Biaxial strain in the (0001) plane as a control on the mean nearest-neighbour distance of KZnP (P6_3/mmc)

Using PBE+D4 in CP2K, the biaxial strain in the (0001) plane is varied until the mean nearest-neighbour distance of KZnP (P6_3/mmc) lies within 0.003 Å of 2.702 Å. Only the settings -1, 0, +1 and +2 % were available for the runs.

The search begins at 0 %, with a result of 2.720 Å.

So far the result is too high, and because stretching a crystal usually moves its atoms apart, the search moves to −1 %. There the calculation gives 2.701 Å.

With this value inside the tolerance, the search stops after two runs.

By interpolating between the runs, the setting that gives exactly 2.702 Å comes to about −0.95 %.